The aim here is to find the share of In replaced by Al at which the bulk modulus of InN (zinc blende) reaches 118 GPa, to within 4 GPa. This was done with calculations using PBE in Quantum ESPRESSO. The calculations were limited to the settings 0, 25, 50, 75 and 100 %. Any answer therefore refers to one of these values rather than to a point in between.

The search began with a run at 50 %, giving 154 GPa. This is too high. One result is not enough to tell which way to move, so a second run was done at 75 %, and it gives 173 GPa. The last two runs, joined by a straight line, point to about 3 %. At 0 %, the closest setting to that, the value is 119 GPa. This is within the tolerance, so the search ended here.